## Setting the effective electron mass of La2MgTiO6 (P2_1/c) by adjusting the pressure

At which pressure does La2MgTiO6 (P2_1/c) attain an effective electron mass of 2.17 mₑ within 0.02 mₑ? I address this question with PBE in Quantum ESPRESSO. Only the settings 0, 3, 6, 9 and 12 GPa could be computed, so the answer has to be chosen from among them.

At 0 GPa, the first calculation yields 2.26 mₑ. I began at an extreme of the setting range and obtained a value above the target. That left settings on one side only, and I continued with 6 GPa, which yielded 2.08 mₑ. Following a straight line through the last two runs, the target should lie near 3.0 GPa. The nearest available setting, 3 GPa, gives 2.17 mₑ. This is close enough to 2.17 mₑ to meet the tolerance, and I stopped there.